Finding the biaxial strain in the (001) plane that gives AlGa3P2N2 (Cmm2) a set volume per atom

We want to find the biaxial strain in the (001) plane at which the volume per atom of AlGa3P2N2 (Cmm2) reaches 15.403 Å³, within 0.020 Å³. We answer this with calculations using PBEsol in VASP. Only the following settings are possible for the runs: 0, +1.2, +2.4 and +3.6 %.

At 0 %, the first run gives 15.222 Å³.

The result was too low, so the setting had to change. From physics, stretching a crystal usually gives it more volume. This points to +1.2 %, which gave 15.389 Å³.

This is within the tolerance, and the search is finished.